Finding the strain along [100] under uniaxial stress that gives AlBN2 (Pmc2_1) a chosen volume per atom

For AlBN2 (Pmc2_1), we look for the strain along [100] under uniaxial stress at which the volume per atom comes to 8.05 Å³, within 0.01 Å³. Each run is a calculation with CHGNet 0.3.0+D3(BJ) in the chgnet package. Calculations are available only at the following settings: 0, +1, +2 and +3 %.

At +3 %, the first calculation gives 8.08 Å³. The value so far is too high. Since stretching a crystal usually gives it more volume, the next setting should lie on the side this indicates, so we try +1 %. It gives 8.02 Å³. Taking the last two runs and joining them with a straight line, we expect the target at roughly +2.0 %. The closest available setting, +2 %, gives 8.05 Å³. This is within the tolerance of the target, so the search ends here.

All the runs discussed so far appear in the table below, listed in the order they were done.

```
strain (%)  volume per atom (Å³)
3                           8.08
1                           8.02
2                           8.05
```